This entry follows a search through 12 point defects in crystals that contain nitrogen for a defect formation energy of 4.089 eV, within 0.300 eV. Each candidate is calculated in turn with r2SCAN, using the unnamed plane-wave code.

Earlier calculations give the outward shift of the neighbours of each candidate, listed below.

| candidate | crystal structure | defect | mean outward shift of neighbours (Å) |
|---|---|---|---|
| ZrHf2TiC2N2 | P4/mmm | Ti vacancy, cell of 31 atoms | 0.147 |
| ZrHfNbN3 | Imm2 | Zr vacancy, cell of 29 atoms | 0.075 |
| AlIn5Sb4N2 | Pm | N vacancy (site 1 of 2), cell of 23 atoms | -0.089 |
| Hf2Ti5N7 | C2/m | Hf vacancy, cell of 27 atoms | 0.070 |
| Sc8N5 | R-3m | Sc vacancy (site 1 of 4), cell of 51 atoms | 0.134 |
| Sc5PN4 | R-3m | Sc vacancy (site 3 of 3), cell of 29 atoms | 0.163 |
| SrN6 | Fddd | N vacancy (3-fold site), cell of 55 atoms | -0.578 |
| Si5GeN8 | R-3m | N vacancy (next to 4 Si), cell of 27 atoms | 0.035 |
| Ge2SnN4 | P2_1/m | Sn vacancy, cell of 27 atoms | 0.016 |
| Ti3AlN4 | P3m1 | N vacancy (site 3 of 4), cell of 31 atoms | -0.025 |
| ZrTiN2 | R-3m | Ti-on-Zr antisite, cell of 32 atoms | -0.058 |
| YSc2In2N5 | C2/m | Sc-on-In antisite, cell of 30 atoms | -0.053 |

Since earlier results for point defects in crystals that contain nitrogen show a larger outward shift of the neighbours mostly going with a higher defect formation energy, the search follows that pattern when choosing candidates.

The search begins with the Sc vacancy in Sc8N5, at 3.573 eV. Since that is too low, we pick the Sc vacancy in Sc5PN4, whose outward shift of the neighbours is larger at 0.163 Å. Its result is 6.716 eV. Since that is too high, we pick the Ti vacancy in ZrHf2TiC2N2, whose outward shift of the neighbours is smaller at 0.147 Å. Its result is 4.148 eV. So this is the crystal we were looking for.